We search 13 crystals that contain sulfur for a shear modulus of 22.86 GPa, within 2.00 GPa, and calculate the shear modulus for one candidate at a time with PET-MAD-S 1.6 in UPET 0.3.1.

The following table shows the volume per atom of the candidates, which earlier calculations provide.

| candidate | volume per atom (Å³) |
|---|---|
| InSbS2O2 (Cmmm) | 17.39 |
| CsW2S6 (Fd-3m) | 27.00 |
| VGaSb4S10 (Cm) | 24.88 |
| Cd4TeSe2S (Cm) | 29.39 |
| Mg5Cd3S8 (P-42m) | 23.63 |
| Be5TeS4 (I-4m2) | 15.89 |
| Al2SeS (Pmn2_1) | 24.67 |
| MgZn2CdSe2S2 (Cmm2) | 23.30 |
| PtReTe2S2 (Imm2) | 23.86 |
| NaHgAsS3 (Cc) | 23.73 |
| Li2Pt3SN8 (R-3m) | 10.74 |
| WSO6 (R-3) | 9.92 |
| Zr4SeS7 (R3m) | 24.30 |

Earlier results for crystals that contain sulfur show that those with a larger volume per atom mostly have a lower shear modulus. I use this to guide the choice.

The first candidate is InSbS2O2, and its shear modulus is 40.49 GPa. To bring the result down, we look for a crystal with a larger volume per atom. MgZn2CdSe2S2, at 23.30 Å³, gives 23.63 GPa. The search stops here, after two runs, because this crystal meets the target closely enough.